Setting the volume per atom of AlRh (CsCl type) by pressure

This search determines the pressure that brings the volume per atom of AlRh (CsCl type) to 13.120 Å³ (tolerance 0.020 Å³). Each run is a PBEsol calculation in VASP. Runs are available only at 0, 1.5, 3 and 6 GPa.

Run 1 at 1.5 GPa: 13.037 Å³. The last result is too low. Given that pressure lowers the volume per atom, the search continues with 0 GPa. The result there is 13.127 Å³. The value falls inside the tolerance, and the search ends here. Between the runs, the interpolated setting for exactly 13.120 Å³ is about 0.12 GPa.